Which of the crystals that contain tin has the wanted volume per atom

We have 10 crystals that contain tin and want one whose volume per atom is 31.6 Å³, plus or minus 0.3 Å³. One candidate at a time, we calculate it with PBE+U in VASP.

We start with the mean atomic mass, which is known for all of them.

```
candidate             mean atomic mass (u)
Na2Mn3SnO8 (Cmc2_1)                     33
Mn7SnO12 (R-3)                          35
Mn3Fe4SnO12 (C2/m)                      35
Mn2SnPb2O8 (C2)                         59
Mn3NiSn2O8 (Imma)                       42
Na10EuSn12 (I-43m)                      79
Ca2CoSn2O7 (P-42_1m)                    41
MnSnPbO5 (C2/m)                         58
Fe2SnF6 (P4_2/mnm)                      38
SrMn2Sn2O7 (Cmcm)                       46
```

For crystals that contain tin, the mean atomic mass and the volume per atom have mostly risen together in earlier results: a higher mean atomic mass, a larger volume per atom. That tells us where to look next. So we try MnSnPbO5 first, and the volume per atom is 15.6 Å³. The value is below the target, so we move to Na10EuSn12, with its higher mean atomic mass of 79 u. It gives 31.6 Å³. This result falls within the tolerance, which makes this crystal the one being looked for.